Setting strain along [001] under uniaxial stress to reach a chosen band gap in MgO (rock salt)

This brief records a search for the strain along [001] under uniaxial stress that brings the band gap of MgO (rock salt) to 8.28 eV, to within 0.01 eV, using evGW0@r2SCAN as implemented in VASP 6.6.1. All calculations start from geometries previously relaxed with r2SCAN. Calculations are available only at the following settings: -2, -1, 0, +1 and +2 %.

The search begins at 0 %, which gives 8.19 eV. The value falls short of the target, and one run alone does not indicate the direction of change. A second run at +2 % yields 8.00 eV.

A straight line through the last two runs reaches the target at about -0.9 %. The nearest available setting, -1 %, gives 8.24 eV. Moving further in the same direction, the next run is made at -2 %, with the result 8.28 eV. This meets the target within the tolerance. The search concludes after four runs.

For reference, every run from the preceding account is given below in the sequence in which it was made.

| strain (%) | band gap (eV) |
|---|---|
| 0 | 8.19 |
| 2 | 8.00 |
| -1 | 8.24 |
| -2 | 8.28 |